**Pressure that gives Ba2Sc4ZrHfO12 (Pm) the wanted minimum direct gap**

For Ba2Sc4ZrHfO12 (Pm), the minimum direct gap depends on the pressure. This search finds the pressure that gives a minimum direct gap of 5.440 eV, within 0.008 eV. The calculations are done with HSE06 in VASP. Before these calculations, the structures had been relaxed with PBEsol. Calculations are restricted to the settings 0, 4, 8 and 16 GPa.

The starting setting is 8 GPa. The calculated value there is 5.372 eV. The value is too low. One run is not enough to know which way to go. A second run at 4 GPa provides this. It gives 5.332 eV. The last two results define a straight line. This line meets the target at about 14.8 GPa. The next run uses the nearest setting, 16 GPa, and gives 5.442 eV. The result matches the target of 5.440 eV within the tolerance. No further runs are needed.